# Finding a target mean nearest-neighbour distance among crystals that contain rhenium

To find a crystal with a mean nearest-neighbour distance of 2.70 Å, within 0.02 Å, candidates from a set of 12 crystals that contain rhenium are calculated one by one. The calculations use PET-OMat-S in UPET.

The search uses the mean atomic mass of each candidate, already known and given in this table.

```
candidate   structure  mean atomic mass (u)
MnGa2Pt4Re       R-3m                 145.1
LaRe2SiC         Cmcm                 110.3
Pt2Re2SnSb        R3m                 167.2
GaHgRe2        P4/mmm                 160.7
Re3W           P4/mmm                 185.6
Ru2ReSi       Heusler                 104.1
Ca2TiReO6       Fm-3m                  41.0
ReW         CsCl type                 185.0
RuRe             R-3m                 143.6
RbRe2O6         Fd-3m                  61.5
Ta2Re3           R-3m                 184.1
BaSrCaReS6        I-4                  64.4
```

The choice of candidates is guided by earlier results for crystals that contain rhenium. In these, a higher mean atomic mass has mostly come with a larger mean nearest-neighbour distance.

The search begins with MnGa2Pt4Re, which gives 2.64 Å. That is below the target. The next candidate therefore has a higher mean atomic mass: GaHgRe2, at 160.7 u, which gives 2.69 Å. This crystal fits the search, and no further candidates are needed.